We search for the biaxial strain in the (0001) plane that brings the mean nearest-neighbour distance of Sc2AlBiO6 (R3) to 1.9867 Å, within 0.0020 Å, using PBEsol calculations in VASP. Calculations are available only at -2, -1, 0, +1 and +2 %.

The run at 0 % comes first and gives 2.0040 Å.

The result so far is too high. The search continues on the side indicated by the fact that stretching a crystal usually moves its atoms apart, with −2 % giving 1.9859 Å.

This lies within the tolerance, and the search is complete.

Interpolation between the runs places exactly 1.9867 Å at about −1.91 %.